For ZnGeO3 (R-3), which biaxial strain in the (11-20) plane gives a band gap of 2.616 eV? A result within 0.007 eV counts. We find out with LDA in SIESTA 5.4.2. We did not relax the structures with the same method. That step was done with r2SCAN. Pick from -2.25, -1.5, -0.75 and 0 %. Those are the only settings we can run.

Our first setting is −1.5 %. It gives 2.568 eV.

That is too low. One run does not tell us which way to go, so we try a second setting, 0 %. It gives 2.463 eV.

The linear estimate from the last two runs is about −2.19 %. The nearest setting is −2.25 %. There we get 2.612 eV.

The search ends here, after three runs, since this result meets the target within the tolerance.